**Finding the pressure that gives MgAg (CsCl type) a target product of resistivity and mean free path**

For MgAg (CsCl type), we search for the pressure that gives a product of resistivity and mean free path of 8.497 ×10⁻¹⁶ Ω m² within 0.030 ×10⁻¹⁶ Ω m², using PBEsol in VASP 6.6.1. For this question, the data set offers runs at 0, 5, 10 and 15 GPa and nowhere else.

We start at 0 GPa and obtain 9.133 ×10⁻¹⁶ Ω m². A value that is too high at the outermost setting leaves only one direction open. The search therefore tries 5 GPa next and obtains 8.877 ×10⁻¹⁶ Ω m².

The last step goes the right way but not far enough, so the next run moves on to 15 GPa. It gives 8.489 ×10⁻¹⁶ Ω m². That matches the target of 8.497 ×10⁻¹⁶ Ω m² within the tolerance, and the search ends after three runs. Interpolating between runs puts exactly 8.497 ×10⁻¹⁶ Ω m² at about 14.79 GPa.